This search looks for the pressure that brings the band gap of Zn3GaInO6 (R3m) to 1.65 eV (tolerance 0.01 eV). Calculations use r2SCAN+rVV10 in VASP 6.6.1. The crystal structures were relaxed beforehand with PBEsol. The available settings are limited to 0, 3, 6 and 12 GPa, and the answer must be sought among these.

Starting point 3 GPa, result 1.52 eV. Below target. A second run at 0 GPa should show the direction. It gives 1.47 eV.

From a straight line through the two latest results, the target should be near 10.8 GPa. At 12 GPa, the closest option, the result is 1.65 eV. That matches 1.65 eV within the tolerance. Search finished.